Search over biaxial strain in the (0001) plane for a set minimum direct gap of MnGeO3 (R-3)

MnGeO3 (R-3): which biaxial strain in the (0001) plane gives a minimum direct gap of 1.03 eV, to within 0.01 eV? Calculations with PBE in CP2K should answer this. Structures were relaxed beforehand with PBEsol. Possible settings for the runs: 0, +0.8, +1.6 and +2.4 % only.

Run 1, at 0 %, gives 1.23 eV. An end setting was used first and its value is too high. Only one side is left to search, and +0.8 % comes next, with 1.13 eV. The last two runs, joined by a straight line, meet the target at roughly +1.60 %. Using +1.6 %, the nearest available, gives 1.03 eV. That meets the target of 1.03 eV within tolerance. No further runs needed.